The question is at which shear strain between [0001] and [1-100] the minimum direct gap of BN (P6_3/mmc) reaches 7.193 eV, within 0.004 eV. I answer it with evGW@r2SCAN calculations in VASP. The geometries come from an earlier relaxation with r2SCAN+rVV10. The settings open to me are 0, +1.5, +3 and +4.5 %. Nothing in between can be run.

Starting point: +4.5 %, with a result of 7.112 eV. I began at one end of the available settings. The value was too low, so the only settings left to try were on one side, and I continued with +1.5 %. It gave 7.203 eV. The results at +1.5 % and +4.5 % lie on either side of the target, so the next setting is +3 %. It yields 7.193 eV. The result is within tolerance of the target, so no further runs are needed. Total: three runs.